**Finding the biaxial strain in the (001) plane at which Cs2BrCl (P4/mmm) attains a chosen band gap**

This section concerns the biaxial strain in the (001) plane needed for the band gap of Cs2BrCl (P4/mmm) to reach 6.86 eV, within a tolerance of 0.01 eV. I ran G0W0@LDA calculations in ABINIT at successive settings. The structures used here had been relaxed with PBEsol in advance. Calculations can be carried out only at the following settings: 0, +1.2, +2.4 and +3.6 %.

The first run, at +1.2 %, gave 6.96 eV. The result is too high, but one point cannot show the direction of change, so I added a run at +3.6 %. This gave 6.86 eV. The result agrees with the target within the tolerance, and the search was complete after two runs.